For GaNi6Si (P4/mmm), we want to find the share of Ni replaced by Pt at which the lattice parameter c comes to 7.1716 Å, within 0.0090 Å. We answer this with calculations using PBEsol in VASP. We cannot choose any setting we like here. The only ones we can run are 0, 4.17, 8.33 and 16.67 %.

We begin at 8.33 %. This first run gives 7.0759 Å. This is too low. From one run alone we cannot tell which way to move, so a second run is made at 0 %. It gives 6.9860 Å. The last two runs define a straight line, and that line reaches the target near 17.2 %. The closest setting on offer is 16.67 %. It gives 7.1679 Å. That result lies within the tolerance, and we can stop here. The search took three runs.

For reference, here are all the runs from this example, listed in the order they were made.

```
share replaced (%),c (Å)
8.33,7.0759
0,6.9860
16.67,7.1679
```